Finding the biaxial strain in the (001) plane at which Mg3Zn2Cd3O8 (Pmm2) has the desired band gap

The question is at which biaxial strain in the (001) plane the band gap of Mg3Zn2Cd3O8 (Pmm2) reaches 1.568 eV, within 0.007 eV. I answered it with r2SCAN calculations in VASP. Runs are restricted to the following settings: -3, -1.5, 0, +1.5 and +3 %.

The first run, at +3 %, gives 1.421 eV. The opening run was at the limit of the settings and gave too low a value. All other settings are therefore on the same side, and 0 % came next. It returned 1.509 eV. A linear estimate from the last two points puts the target near −2.0 %. The closest setting that can be run is −1.5 %, and it gives 1.540 eV. The straight line through the two most recent points crosses the target at about −2.9 %. Running at −3 %, the nearest option, gives 1.566 eV. That result is within the tolerance of the target, which ends the search.